# Crystals of space group I4_1md that contain oxygen: a search on band gap

Target: a band gap of 3.4 eV, within 0.2 eV. The candidates are 8 crystals of space group I4_1md that contain oxygen. We run HSE06 calculations in the unnamed plane-wave code, one crystal after another. Earlier calculations cover the formation energy of each candidate. The values are collected in this table.

<table>
<tr><th>candidate</th><th>formation energy (eV/atom)</th></tr>
<tr><td>AlIrO4</td><td>−1.652</td></tr>
<tr><td>GeSnO4</td><td>−1.640</td></tr>
<tr><td>InIrO4</td><td>−0.914</td></tr>
<tr><td>TiSnO4</td><td>−2.396</td></tr>
<tr><td>HfTiO4</td><td>−3.374</td></tr>
<tr><td>GaIrO4</td><td>−1.129</td></tr>
<tr><td>HfSnO4</td><td>−2.615</td></tr>
<tr><td>IrRuO4</td><td>−0.880</td></tr>
</table>

Earlier results for crystals of space group I4_1md that contain oxygen show a trend. Those with a higher formation energy mostly have a smaller band gap. We use this to guide the choice.

1. First up is HfSnO4, with a band gap of 4.1 eV.
2. Since the value is too high, we look for a higher formation energy. TiSnO4 has −2.396 eV/atom. It gives 3.5 eV.

This crystal meets the target of 3.4 eV within the tolerance. We stop here, after two runs.